Searching crystals that contain nitrogen for a target band gap

We look for a crystal among 13 crystals that contain nitrogen with a band gap of 0.708 eV. A result within 0.050 eV counts. Each candidate is calculated on its own with LDA in Elk 10.4.9. The structures used here come from an earlier relaxation with PBE. The table below gives the known mean atomic mass of every candidate.

| candidate | structure | mean atomic mass (u) |
|---|---|---|
| ScAlN2 | R-3m | 24.99 |
| Hf2SN | P4/mmm | 100.76 |
| In2PN | P-4m2 | 68.66 |
| YSc4GaN6 | P2/m | 35.21 |
| Hf2TiN3 | C2/m | 74.48 |
| CsRbHf2Cu2N4 | I-42m | 75.85 |
| LaN | rock salt | 76.46 |
| ScInN2 | P3m1 | 46.95 |
| Sc2GaN3 | P-3m1 | 33.61 |
| SrCaNCl | R3m | 44.29 |
| ZrNbN2 | P-6m2 | 53.04 |
| MgAuN | half-Heusler | 78.43 |
| YBe2N2Cl | P-6m2 | 28.40 |

For crystals that contain nitrogen, earlier results show that the mean atomic mass and the band gap mostly move in opposite ways. So a higher mean atomic mass points to a smaller band gap. I chose candidates with this in mind.

1. The search begins with YSc4GaN6. Its band gap is 0.233 eV.
2. This is too low. So we pick a crystal with a lower mean atomic mass: ScAlN2, with 24.99 u. It gives 0.685 eV.

It meets the target within the tolerance. The search needed two runs to find this crystal.